We searched among 10 crystals of space group P4_2/mcm for one with a formation energy of −1.1572 eV/atom, within 0.1000 eV/atom, calculating the formation energy of one candidate at a time with MACE-MPA-0 in MACE.

From earlier calculations, the volume per atom was available for all candidates, as shown here.

| candidate | volume per atom (Å³) |
|---|---|
| Sb2O3 | 15.3 |
| SrHf2PbO6 | 14.1 |
| GaInTeSe | 29.6 |
| Y2O3 | 16.4 |
| Bi2O3 | 17.7 |
| LaAl2BiO6 | 11.2 |
| SrCaRu2O6 | 12.2 |
| BaSrHf2O6 | 14.5 |
| Sc2O3 | 13.5 |
| FeGePb | 18.6 |

Earlier data on crystals of space group P4_2/mcm showed a larger volume per atom mostly paired with a higher formation energy. The next candidate was chosen with this in mind.

The first candidate was BaSrHf2O6, whose formation energy came out as −3.5274 eV/atom. Since the value was below the target, the search moved to a larger volume per atom with FeGePb, at 18.6 Å³, which gave 0.2952 eV/atom. According to a straight line through the two latest points, the target corresponded to a volume per atom near 17.0 Å³. We chose Y2O3, whose volume per atom of 16.4 Å³ came closest, and obtained −3.3818 eV/atom. Treating the last two results as lying on a straight line suggested a volume per atom of about 17.7 Å³, so Bi2O3, with 17.7 Å³, was calculated next, yielding −1.2561 eV/atom. The result was within the tolerance of the target, which identified this crystal as the one sought.